Finding the right biaxial strain in its plane for the film height of Zr3Hf2S10 (single layer)

To find the biaxial strain in its plane at which Zr3Hf2S10 (single layer) has a film height of 2.954 Å (within 0.009 Å), I did a series of PBE runs with the unnamed plane-wave code. The calculations can only be run at -2.4, -1.2, 0, +1.2 and +2.4 %.

The first run, at +1.2 %, gave 2.873 Å. Too low, then, though from one point there's no telling which way to go. I therefore did a second run at +2.4 %, which came out at 2.829 Å.

A linear estimate from the last two points puts the target at roughly -1.0 %, so the next run was at -1.2 %, the closest available setting, giving 2.958 Å. That falls within the tolerance, so no further runs were needed.